Search for HfO2 (Pca2_1): at what strain along [100] under uniaxial stress is the uniaxial stress equal to −3.007 GPa, within 0.700 GPa? Each run is a PBEsol calculation in VASP. Runs are available only at -2, -1, +1 and +2 %.

Run 1 at +1 % gives 3.276 GPa. The value so far is too high. Since more stretching needs more tensile stress, the next setting is −1 %. It gives −3.426 GPa.

That is close enough to −3.007 GPa. Search done after two runs. Exactly −3.007 GPa would lie at about −0.87 %, interpolated between runs.